Among 12 crystals of space group R3m, we seek one with a Debye temperature of 281.3 K (within 10.0 K). Candidates are calculated singly, with MACE-MPA-0 in MACE 0.3.16, until one meets this. For each candidate, the mean nearest-neighbour distance is already known from previous calculations. These values are collected below.

\begin{tabular}{lr}
\hline
candidate & mean nearest-neighbour distance (Å) \\
\hline
Mn2Hg2SeS3 & 2.4829 \\
Si7Ge3 & 2.3831 \\
KScPBr & 2.8677 \\
Hf4NiPt3Ge4 & 2.6008 \\
VSi2B & 2.1928 \\
Cu2BiCl & 2.4045 \\
Mg2TeSe & 2.6602 \\
Zn2TeSe & 2.5397 \\
Mg2Cu3O5 & 1.9714 \\
MnCrTe2 & 2.7395 \\
Zn4CuO5 & 1.9941 \\
ScCdSbS & 2.6063 \\
\hline
\end{tabular}

Among crystals of space group R3m, a larger mean nearest-neighbour distance has mostly gone together with a lower Debye temperature in earlier results, and this is used to choose among the candidates. Starting with Si7Ge3, we obtain a Debye temperature of 454.5 K. As the result lies above the target, the next choice is KScPBr, with a larger mean nearest-neighbour distance of 2.8677 Å. It gives 275.6 K. This crystal is therefore the one we were looking for, and no further candidates need checking.